The task is to find the pressure at which Al2Co (P-3m1) has a maximum atomic spin moment of 0.08 μB, to within 0.01 μB. The calculations use LDA in GPAW. Only the settings 0, 2, 4 and 8 GPa are available for runs.

Starting at 0 GPa gives 0.24 μB. The first result, taken at an end of the range, was too high. This leaves only one direction open. Running with 2 GPa gives 0.21 μB. Still on the same side of the target, we go on to 8 GPa. This gives 0.07 μB. The result lies within the tolerance, and the target of 0.08 μB is met after three runs.

Below, the runs described above are listed in the order they were made.

```
pressure (GPa)  max. spin moment of an atom (μB)
0                                           0.24
2                                           0.21
8                                           0.07
```